Finding a set formation energy among crystals of space group Immm

This entry searches 15 crystals of space group Immm for one with a formation energy of -2.277 eV/atom, within 0.080 eV/atom. Candidates are calculated one by one with PBE in the unnamed plane-wave code.

The table below gives the mean nearest-neighbour distance of every candidate. These values come from earlier calculations.

```
candidate	mean nearest-neighbour distance (Å)
Zr2TiO6	2.14
Ta3W2C5	2.21
YGa2N3	2.15
YSc2N3	2.28
Sn3Se2S	2.97
Mg3Sn2O5	2.10
Ni4RuSi10	2.35
Ni4IrSi10	2.36
Ni2RuSi6	2.37
Pb3Se2S	3.05
ZnPb2TeSe2	2.93
Co2RuSi6	2.34
HfTa2C3	2.25
AlInCu2F8	1.95
Ge3Se2S	2.77
```

Among crystals of space group Immm, those with a larger mean nearest-neighbour distance mostly have a higher formation energy. The search uses this. Starting with YSc2N3 gives a formation energy of -1.777 eV/atom. Too high. Next is a crystal with a smaller mean nearest-neighbour distance, Mg3Sn2O5 at 2.10 Å. Result: -1.984 eV/atom. That is too high. So the next candidate has a smaller mean nearest-neighbour distance: AlInCu2F8, with 1.95 Å. It gives -2.223 eV/atom. That matches -2.277 eV/atom. Search done after three runs.